Which of 10 films with (110) faces has an ionisation energy of 5.90 eV, within 0.07 eV? The ionisation energy is calculated with PW91 in GPAW 26.7.0, one candidate at a time. The geometries come from an earlier relaxation with PBEsol.

Known band gap of the candidates, from earlier calculations, is listed below.

```
candidate      crystal structure                     film  band gap (eV)
BaCaTe2(110)                   –  10 Å, Ca at the surface           1.57
BaTe(110)                      –  10 Å, Ba at the surface           1.52
CdS(110)             zinc blende                    6.2 Å           1.76
BN(110)              zinc blende                    7.7 Å           2.49
In2AsP(110)                    –   8 Å, As at the surface           1.11
Be3Te2O(110)                   –   12 Å, O at the surface           0.68
In2BiP(110)                    –   8 Å, Bi at the surface           0.15
Be3Te2Se(110)                  –  12 Å, Se at the surface           1.67
Pb2SeS(110)               P4/mmm                    9.0 Å           0.61
ScAlGaN3(110)               I4mm                    6.5 Å           1.49
```

The choice is guided by earlier results for films with (110) faces: where the band gap is larger, the ionisation energy is mostly higher as well.

Calculated first, Be3Te2O(110) has an ionisation energy of 4.58 eV.

To bring the value up, Be3Te2Se(110) follows, whose band gap of 1.67 eV is larger. Result: 5.25 eV.

Too low. Next comes BN(110), with a larger band gap of 2.49 eV, giving 6.65 eV.

Too high, so next is CdS(110), with its smaller band gap (1.76 eV). It comes out at 5.90 eV.

With this result the search is complete: this crystal meets 5.90 eV.